Goal: find the biaxial strain in the (0001) plane at which the in-plane stress of WMoSe2S2 (P3m1) is -5.0 GPa, give or take 0.5 GPa. The calculations are done with GFN1-xTB in tblite 0.8.0. Only a fixed set of settings is available for runs, namely -2.4, -1.2, +1.2 and +2.4 %.

At -1.2 %, the first calculation gives -2.4 GPa.

So far the result is too high. The physics helps here: more stretching needs more tensile stress. Following that, we go to -2.4 %, which gives -5.0 GPa.

This is close enough to the target of -5.0 GPa, which ends the search after two runs.